Matching a target effective electron mass within a set of crystals that contain lanthanum

The task: find, among 9 crystals that contain lanthanum, one with an effective electron mass of 1.3 mₑ, to within 0.1 mₑ. Each candidate is calculated separately with vdW-DF-C09 in SIESTA. The structures used here come from an earlier relaxation with PBE. Here is the minimum direct gap for each candidate, taken from earlier calculations.

```
candidate              minimum direct gap (eV)
LaLu2YO6 (R32)                            3.39
LaYSc2O6 (R32)                            3.93
La2YSc3O9 (P-3m1)                         2.68
NaLaTi4Pb2O12 (P-42m)                     1.78
LaYAl2O6 (R32)                            4.55
La2LuAlO6 (Pm)                            3.93
KLaZr2O6 (Imm2)                           3.58
La3BiCl4O4 (I4mm)                         3.90
La3LuCl4O4 (I4mm)                         4.20
```

In crystals that contain lanthanum, minimum direct gap and effective electron mass mostly rise together: a larger minimum direct gap goes with a larger effective electron mass. Earlier results show this, and we use it here.

The first candidate is LaYSc2O6. Its effective electron mass comes out at 0.9 mₑ. Since the result is too low, we choose a crystal with a larger minimum direct gap. This is LaYAl2O6, at 4.55 eV. Its result is 1.3 mₑ. This is the crystal we wanted. It took two runs.